### Finding the biaxial strain in the (001) plane that gives VAg3O4 (C2/c) the wanted minimum direct gap

At which biaxial strain in the (001) plane does the minimum direct gap of VAg3O4 (C2/c) reach 1.136 eV, within 0.004 eV? We answer this with PBEsol calculations in VASP. Only -1.5, 0, +1.5 and +3 % are available as settings for the runs.

The first run, at 0 %, gives 1.101 eV. The value is too low. With only one run we cannot tell the direction, so a second run at -1.5 % follows and gives 1.096 eV. The last step moves the result in the wrong direction. We turn back to +1.5 % and get 1.134 eV. That hits the target. The search ends at +1.5 % with 1.134 eV, after three runs.

All runs from this page appear in the following table in the order in which they were made.

| strain (%) | minimum direct gap (eV) |
|---|---|
| 0 | 1.101 |
| -1.5 | 1.096 |
| 1.5 | 1.134 |